### Isotropic strain needed for a given pressure in Rh (fcc)

The question here is at which isotropic strain the pressure of Rh (fcc) reaches −3.5 GPa, within 0.8 GPa. It is answered with r2SCAN calculations in the unnamed plane-wave code. Calculations for this entry are available only at +0.5, +1, +1.5, +2, +2.5 and +3 %.

The opening run is made at +1.5 % and comes out at −11.1 GPa. So far the result is too low. It is known that compressing the lattice raises the pressure, so +1 % is the natural next step, and it gives −7.7 GPa. By a linear estimate from the last two runs, the target should lie near +0.38 %. Using the closest available setting, +0.5 %, gives −4.0 GPa. With this the result falls inside the tolerance, so no further runs are needed.